Task: among 10 crystals of space group P-4m2, find one with a maximum zone-centre phonon frequency without LO shift of 661.18 cm⁻¹, within 20.00 cm⁻¹. Each candidate is calculated in turn with PET-OMAD-S in UPET 0.3.1. Known values of the mean atomic mass for all candidates:

| candidate | mean atomic mass (u) |
|---|---|
| Ni2NCl | 42 |
| Zn4Se3S | 66 |
| Ga2SbAs | 84 |
| ScAlN2 | 25 |
| Hg4Se3S | 134 |
| AlGa2InAs4 | 73 |
| YAl2Ga3N6 | 36 |
| AlInP2 | 51 |
| Ga4AsP3 | 56 |
| Cd4Se3S | 90 |

Earlier results for crystals of space group P-4m2 help here. In these, the maximum zone-centre phonon frequency without LO shift is mostly lower when the mean atomic mass is higher.

1. First candidate: AlInP2. Result: 407.99 cm⁻¹.
2. This is too low, so we need a lower mean atomic mass. ScAlN2 has 25 u. Its result is 657.96 cm⁻¹.

This crystal fits. The search stops here.